# Matching a wanted transverse speed of sound within crystals that contain selenium

There are 9 crystals that contain selenium to choose from. We want a transverse speed of sound of 2.01 km/s, with a tolerance of 0.03 km/s. SevenNet 0.13.0 computes one candidate at a time with SevenNet-l3i5.

The table below lists the known mean atomic mass of each candidate.

```
candidate             mean atomic mass (u)
MgZn3Se4 (P3m1)                       67.0
Zn2Pb2Se3S (Pm)                      101.8
Ge3SnTe2Se2 (Pm)                      93.7
La4Se3SO2 (Pmc2_1)                    85.7
Hg4TeSeS2 (Cm)                       134.1
LiInSeS (I2_12_12_1)                  58.2
Pb5Se4S (Immm)                       138.4
Al2CuSe4 (spinel)                     61.9
LiGaSe2 (Ima2)                        58.7
```

We limit the rule to crystals that contain selenium. For these, earlier results show that a higher mean atomic mass mostly means a lower transverse speed of sound. The next candidate is chosen accordingly.

Hg4TeSeS2 is calculated first. Its transverse speed of sound is 1.15 km/s. The result lies below the target. So we move to a lower mean atomic mass. LiInSeS, with 58.2 u, gives 2.01 km/s. The search ends with LiInSeS. Its value, 2.01 km/s, meets the target. It took two runs.